Volume per atom of Sc2CdSnO6 (P-6m2) as a function of pressure

Below, the pressure is varied for Sc2CdSnO6 (P-6m2) until its volume per atom lies within 0.04 Å³ of 12.55 Å³. The calculations were done in the unnamed code with r2SCAN+D3(BJ)-ATM. Keep in mind that runs exist for 0, 3, 6 and 9 GPa only.

The first run, at 9 GPa, gives 12.35 Å³. We know that pressure lowers the volume per atom. With the value too low, the next run uses 3 GPa and gives 12.81 Å³. A linear estimate from the last two runs puts the target near 6.4 GPa. We use the closest available setting, 6 GPa, and get 12.56 Å³. The result lies within the tolerance, and no further runs are needed.